Finding the biaxial strain in the (0001) plane that gives ScMn2BiO6 (R3) a chosen mean nearest-neighbour distance

At which biaxial strain in the (0001) plane does the mean nearest-neighbour distance of ScMn2BiO6 (R3) come to 1.980 Å, within 0.001 Å? We determine this with LDA+U in VASP. The available settings are -2.4, -1.6, -0.8 and 0 %, and no others.

At 0 %, the first run yields 2.000 Å. So far the result is too high, and stretching a crystal usually moves its atoms apart. The search therefore continues with -0.8 % and obtains 1.993 Å.

Drawing a straight line through the last two results, we expect the target at about -2.29 %. The nearest setting, -2.4 %, yields 1.980 Å. This is close enough to the target of 1.980 Å, which ends the search after three runs.